Here the share of Sr replaced by Ba serves as the setting to be tuned. The goal is a density of 5.757 g/cm³ for Sr2ZrO4 (I4/mmm), within 0.050 g/cm³, as calculated with rigid-ion Morse in LAMMPS. Only the settings 0, 25, 50, 75 and 100 % are accessible in the calculations.

The search begins at 0 %, which gives 4.949 g/cm³. The first run was made at an extreme setting. Its result was too low. This left only the settings on one side as candidates. The next choice was 25 %, which gave 5.218 g/cm³. A linear estimate from the last two results points to about 75 %. The run at 75 %, the closest available setting, gives 5.734 g/cm³. This result lies within the tolerance, so the search ends here.

The runs described above are summarised below in chronological order.

| share replaced (%) | density (g/cm³) |
|---|---|
| 0 | 4.949 |
| 25 | 5.218 |
| 75 | 5.734 |